To determine the shear strain between [0001] and [1-100] that gives Sn3SeS2 (P-3m1) a mean nearest-neighbour distance of 2.8377 Å (within 0.0040 Å), I performed calculations with PBEsol in SIESTA. The available data are limited to the settings 0, +1.8, +3.6 and +5.4 %.

At 0 %, the starting point, the result is 2.9116 Å. I began at one end of the range of settings, and the result there was too high. All remaining candidates lie on the opposite side, so the second run uses +1.8 %. It gives 2.8867 Å. A straight line through the last two runs reaches the target at about +5.3 %. The nearest available setting is +5.4 %, and there I obtain 2.8367 Å. That is close enough to 2.8377 Å, and the search is complete.